**Distance to the site's neighbours of GaN (wurtzite) as a function of share of Ga replaced by Re**

We look for the share of Ga replaced by Re that brings the distance to the site's neighbours of GaN (wurtzite) to 1.945 Å (tolerance 0.004 Å), calculating with r2SCAN+D3(BJ)-ATM in the unnamed code. Settings available for runs: 0, 2.78, 4.17 and 6.25 %. Intermediate values are not covered.

A first run at 6.25 % yields 2.028 Å.
2.78 % is tried next and gives 2.021 Å. It was the only direction left, because the first run used an extreme setting and its value was too high.
Still short of the target, so we continue in the same direction to 0 % and get 1.943 Å.
The result lies within the tolerance, and the search ends after three runs.